The question here concerns Si2GeSn (P-4m2): what strain along [110] under uniaxial stress brings its volume per atom to 23.83 Å³, give or take 0.01 Å³? Calculations with PET-OMAD-S, carried out in UPET, provide the answer. A run is possible at each of -1.6, -0.8, 0, +0.8 and +1.6 %, and these are the only settings we can use.

A first calculation at 0 % returns 23.96 Å³. The result up to this point is too high. It is known that stretching a crystal usually gives it more volume, so the setting has to be shifted accordingly, and with -0.8 % the calculation gives 23.90 Å³. A linear estimate from the last two runs places the target at roughly -1.73 %, so the next run is at the nearest available setting, -1.6 %. It gives 23.83 Å³. This lies within the tolerance of the target, so the search ends here.